We seek the biaxial strain in the (010) plane at which SeS2 (C2) has a minimum direct gap of 2.535 eV, within 0.010 eV. The calculations use G0W0@PBE in ABINIT. The structures used here come from a relaxation with PBE+D3(BJ). The search is limited to the settings -2, -1, 0, +1 and +2 %.

At 0 %, the first run yields 2.396 eV. The result falls short of the target. We need a second point to see the trend. At -2 %, the value is 2.555 eV.

Between -2 % and 0 %, the value passes the target. So we run at -1 %. This gives 2.529 eV. This is close enough. The search is complete after three runs. An interpolation between the runs puts exactly 2.535 eV at about -1.23 %.

The table lists every run described above, in the order in which it was made.

```
strain (%)  minimum direct gap (eV)
0                             2.396
-2                            2.555
-1                            2.529
```